### Finding the right pressure for a chosen Fermi velocity in W (bcc)

At which pressure does the Fermi velocity of W (bcc) reach 8.024 ×10⁵ m/s, within 0.010 ×10⁵ m/s? Calculations with PBE in GPAW can answer this. Runs were possible at a fixed set of settings only. These were 0, 3, 6 and 9 GPa.

At 6 GPa, the calculation gives 8.106 ×10⁵ m/s. That is too high. One run does not show which way to go, so we try 9 GPa. It gives 8.180 ×10⁵ m/s. A linear estimate from the last two results points to about 2.7 GPa. We run the closest setting, 3 GPa, and get 8.029 ×10⁵ m/s. This is close enough to the target of 8.024 ×10⁵ m/s. The search stops after three runs.